Take 17 crystals that contain antimony. We're looking for a minimum direct gap of 2.18 eV, to within 0.10 eV. We compute one candidate at a time, with r2SCAN in VASP. First, the mean atomic mass. We already have it for all of them:

| candidate | mean atomic mass (u) |
|---|---|
| Si2Sb2O7 (Fd-3m) | 37.43 |
| ScAg2SbS4 (P2/m) | 63.84 |
| AlIn2SbP2 (I-4m2) | 73.39 |
| Zn2SiSnSb4 (I-4) | 95.57 |
| Na3SbS4 (I-43m) | 39.87 |
| Al4SbP3 (P-43m) | 40.33 |
| AlIn3Sb4 (Pm) | 107.31 |
| NaSbF4 (R-3m) | 36.79 |
| AlGaIn4Sb2As4 (P3m1) | 91.60 |
| LiWSbO6 (Imma) | 45.39 |
| K2AgSbS4 (Fddd) | 54.51 |
| Al4SbP3 (Cm) | 40.33 |
| GaB2SbP2 (P3m1) | 45.84 |
| GaSb (zinc blende) | 95.74 |
| SrMg2Sb2 (P-3m1) | 75.95 |
| Al3InSb2P2 (R3m) | 62.65 |
| B2SbP (R3m) | 43.59 |

Earlier results on crystals that contain antimony tell us something. Mean atomic masses and minimum direct gaps mostly move in opposite directions there. A higher mean atomic mass points to a smaller minimum direct gap. That guides the search.

1. Let's begin with Zn2SiSnSb4. We get 0.55 eV.
2. Too low. So next we want a lower mean atomic mass. That's Al3InSb2P2, at 62.65 u. It gives 0.86 eV.
3. Below target. Next is NaSbF4, whose mean atomic mass is lower, at 36.79 u. We get 4.08 eV.
4. The straight line through the last two results hits the target near 52.05 u in mean atomic mass. Of the crystals left, K2AgSbS4 is nearest, with 54.51 u. It comes out at 2.17 eV.

So this is the crystal we were looking for.